Target: a net spin moment per atom of 0.18 μB, within 0.01 μB, among 14 crystals of four elements. Candidates are run one by one with PBEsol in GPAW. Known density of states near the Fermi level of the candidates, from earlier calculations, is listed below.

| candidate | structure | DOS within 0.2 eV of the Fermi level (states/eV per atom) |
|---|---|---|
| Co3Pd3Si2Ge | Pm | 0.796 |
| VPt2Te2Se4 | C2/m | 0.560 |
| ScCrInC | P-6m2 | 0.777 |
| Co3PtGeS2 | R-3m | 0.854 |
| KNa2VF6 | Fm-3m | 0.748 |
| ZrRuPb2O6 | I4mm | 0.299 |
| Rb2HgMoF6 | Fm-3m | 0.763 |
| SrCaRu2O6 | Fm-3m | 0.499 |
| MnAl5Co2Ni2 | P4/mmm | 0.496 |
| MnCrSbP | P3m1 | 0.847 |
| Ba2VPN4 | P4mm | 0.269 |
| TiSiSnC | Pmm2 | 0.701 |
| In2CoAu4Sn | Pmm2 | 0.780 |
| AlRuSb2O6 | C2/m | 0.343 |

Earlier results for crystals of four elements show that those with a higher density of states near the Fermi level mostly have a larger net spin moment per atom. This guides the choice here.

ScCrInC is run first and yields 0.33 μB. Too high. Next comes VPt2Te2Se4, with a lower density of states near the Fermi level of 0.560 states/eV per atom, giving 0.18 μB. This is the crystal that was sought, and the search ends.